Calculations with MACE-MPA-0 in MACE are used, one candidate at a time, to find which of 11 crystals that contain nitrogen reaches a shear modulus of 43 GPa, allowing 5 GPa.

The table below lists the formation energy for each candidate, taken from earlier calculations.

| candidate | structure | formation energy (eV/atom) |
|---|---|---|
| ZrTaN2 | P-6 | -1.23 |
| Si2PbN4 | I-42d | -0.32 |
| Mo2N | P-31m | -0.29 |
| Ta5Nb3N8 | Amm2 | -1.10 |
| Ti3NbN4 | P4/mmm | -1.57 |
| Ti3MoN2 | Imm2 | -1.12 |
| SrSbNO2 | I4/mcm | -1.44 |
| Zr3Ge3N8 | R3 | -0.59 |
| TiAlN2 | Pmmn | -1.43 |
| Ca3AlN3 | P4/mmm | -0.83 |
| VSb3N5 | Cm | 0.24 |

Earlier results for crystals that contain nitrogen show that those with a higher formation energy mostly have a lower shear modulus, and this guides the choice of candidates. The first candidate is Ti3MoN2, with a calculated shear modulus of 91 GPa. That is too high, so a crystal with a higher formation energy is chosen next: Zr3Ge3N8, whose formation energy is -0.59 eV/atom. It gives 46 GPa. The result lies within the allowed deviation from the target, and this crystal ends the search.